## Determination of the strain along [001] under uniaxial stress giving a set uniaxial stress for SrCuO2 (P4/mmm)

Question: at which strain along [001] under uniaxial stress does the uniaxial stress of SrCuO2 (P4/mmm) reach 2.38 GPa, within 0.20 GPa? Answered by calculations with r2SCAN in VASP 6.6.1. Only the settings -1.5, -0.75, +0.75 and +1.5 % are available for calculation.

The first run is at −1.5 % and gives −2.57 GPa. The value is too low. Given that more stretching needs more tensile stress, the appropriate next setting is +0.75 %. The run with +0.75 % gives 1.23 GPa. Estimate (straight line, last two runs): +1.43 %. Available setting closest to it: +1.5 %, with 2.43 GPa. This is within the tolerance, and the search ends.

Each run described above appears below, listed in the order it was made.

| strain (%) | uniaxial stress (GPa) |
|---|---|
| −1.5 | −2.57 |
| 0.75 | 1.23 |
| 1.5 | 2.43 |